We are looking for a crystal with a mean nearest-neighbour distance of 1.9988 Å, within 0.0300 Å, among 11 crystals that contain niobium. The mean nearest-neighbour distance of each candidate is calculated with PBEsol in VASP 6.6.1, one by one. What we already know is the mean atomic mass of each crystal:

| candidate | mean atomic mass (u) |
|---|---|
| LuNbO4 (P2/c) | 55.3 |
| Sc2TiNbAg4 (Pmm2) | 82.8 |
| NbRe2WP4 (Pmm2) | 96.6 |
| Ta5Nb5Ge6 (Cm) | 112.8 |
| Ti2NbC3 (Immm) | 37.4 |
| TaNbSe3 (Pm) | 102.2 |
| NbRuSi2 (I-4m2) | 62.5 |
| Hf2TiNbO8 (Cmm2) | 52.1 |
| Ta3NbCr2N6 (P3) | 68.6 |
| TiNb (P-3m1) | 70.4 |
| Nb5N6 (P6_3/mcm) | 49.9 |

The choice is guided by a pattern seen earlier in crystals that contain niobium. Those whose mean atomic mass is higher mostly have a larger mean nearest-neighbour distance.

The first candidate is Ta5Nb5Ge6, with a mean nearest-neighbour distance of 2.6196 Å.

The result is above the target, so we turn to a crystal with a lower mean atomic mass, namely Ta3NbCr2N6 (68.6 u), which gives 2.0064 Å.

This crystal fits the target of 1.9988 Å, and the search ends here.